Minimum direct gap of LaYTa2O8 (C2) as a function of biaxial strain in the (001) plane

Which biaxial strain in the (001) plane brings the minimum direct gap of LaYTa2O8 (C2) to 4.10 eV? We accept results within 0.01 eV. Each run is done with VASP 6.6.1 at the PBEsol level. The list of possible settings is fixed: -1, 0, +1 and +2 %. Runs at other settings are not possible.

The search begins at 0 %, with a result of 4.04 eV. The value is below the target. To find the direction, a second run is made at -1 %. The result is 3.96 eV. A straight line through the last two runs reaches the target at about +0.7 %. The nearest available setting is +1 %, which gives 4.10 eV. This matches 4.10 eV within the tolerance. No further runs are needed.

The table below lists every run described above, in the order it was made.

```
strain (%)  minimum direct gap (eV)
0                              4.04
-1                             3.96
1                              4.10
```